For Ti4V3MoN4 (Pmm2), the density of states near the Fermi level depends on the biaxial strain in the (010) plane. The search seeks a density of states near the Fermi level of 0.68 states/eV per atom, within 0.01 states/eV per atom. The calculations use Quantum ESPRESSO with PBEsol. Runs can be made at -3, -1.5, 0, +1.5 and +3 % only.

The search starts at +1.5 %. This gives 0.72 states/eV per atom. This exceeds the target. A second run is needed to find the direction. At 0 %, the value is 0.68 states/eV per atom. The value is within the tolerance of the target, so the search stopped.